## Determination of the pressure that sets the band gap of Si (diamond)

The task is to find the pressure at which the band gap of Si (diamond) reaches 1.74 eV, within 0.01 eV. This is determined by calculations with PBE0 in Quantum ESPRESSO. Structures were taken from a prior relaxation with PBE. Settings other than 0, 1.5, 3, 4.5 and 6 GPa cannot be run.

At 1.5 GPa, the calculated value is 1.79 eV. Too high. With a single point the direction is undetermined, so 4.5 GPa is tried next and gives 1.74 eV. The deviation from the target is within the tolerance, which ends the search.